This section asks which of 11 crystals of space group Pm reaches a shear modulus of 37 GPa, to within 6 GPa. Candidates are calculated one by one with PET-MAD-S 1.6 in UPET 0.3.1.

The candidates are listed below together with their mean nearest-neighbour distance. Each value is taken from earlier calculations.

```
candidate    mean nearest-neighbour distance (Å)
AlCuAg4                                     2.72
B8PN7                                       1.58
Si4GeSnC2                                   1.97
Cd4TeSe2S                                   2.62
Zn2InAgSe4                                  2.48
Ti3VB4                                      2.06
LiAg5Sn2                                    2.92
Si2SnN4                                     1.79
AlGa7Sb3As5                                 2.49
Al2GaInP4                                   2.38
Al2InSbAs4                                  2.51
```

The choice of candidates rests on earlier results for crystals of space group Pm. In these, the shear modulus is mostly lower where the mean nearest-neighbour distance is larger.

Beginning with Ti3VB4, the calculated shear modulus is 169 GPa. Since the result is too high, AlCuAg4 is chosen next for its larger mean nearest-neighbour distance of 2.72 Å. It yields 24 GPa. A straight line through the last two points indicates a mean nearest-neighbour distance of about 2.66 Å, and Cd4TeSe2S, whose mean nearest-neighbour distance of 2.62 Å is the nearest among the rest, returns 14 GPa. With Cd4TeSe2S, the search moved away from the target despite the rule of thumb. The mean nearest-neighbour distance is only part of the picture. Since the result is too low, AlGa7Sb3As5 is chosen next for its smaller mean nearest-neighbour distance of 2.49 Å. It yields 37 GPa. The result meets the target of 37 GPa within the tolerance. This crystal is the one sought, and the search ends after four runs.